**The biaxial strain in the (001) plane at which Fe (bcc) reaches a target strain normal to the plane**

For Fe (bcc), we search for the biaxial strain in the (001) plane that gives a strain normal to the plane of 1.055 % within 0.200 %. The calculations use PBE in VASP. Only the settings -2, -1, +1 and +2 % are open to calculation.

Our first run uses +2 % and returns -1.949 %. So far the result is too low, and a crystal that is stretched in a plane usually gets thinner across it. The search therefore continues with -1 % and obtains 1.054 %. This is close enough to the target of 1.055 %, which ends the search after two runs.